Our search covers 11 crystals of space group I4/m. The target is a band gap of 1.219 eV with a tolerance of 0.100 eV. Each step is one calculation with HSE06@PBE in GPAW 26.7.0. The atomic positions and cell shapes had already been relaxed with PBEsol. The present calculations start from those structures. The mean atomic mass of every candidate is known beforehand and is shown below.

```
candidate,mean atomic mass (u)
Ga2Te5,111
Ba2NbBiO6,67
Ba2CaWO6,59
Sr2TaGaO6,52
Sr2TaInO6,57
HfGe2SnO6,54
Sr2HfPbO6,66
Ca2ZrHfO6,45
Sr2ZrSnO6,48
Sr2TaAlO6,48
Ba2CaTeO6,54
```

A trend from earlier results guides the choice. Among crystals of space group I4/m, those whose mean atomic mass is higher mostly have a band gap that is smaller. We begin with HfGe2SnO6. Its band gap comes out as 2.593 eV. Too high. To bring the value down, we move to a higher mean atomic mass. The next candidate is Ba2NbBiO6 with 67 u, and it gives 3.495 eV. This is a setback. Ba2NbBiO6 lands further from the target, contrary to the rule of thumb, which shows that the mean atomic mass is not the only factor. We keep searching. We are above the target, so the next crystal should have a higher mean atomic mass. Ga2Te5 fits, with 111 u, and gives 1.248 eV. This crystal meets the target of 1.219 eV. The search took three runs.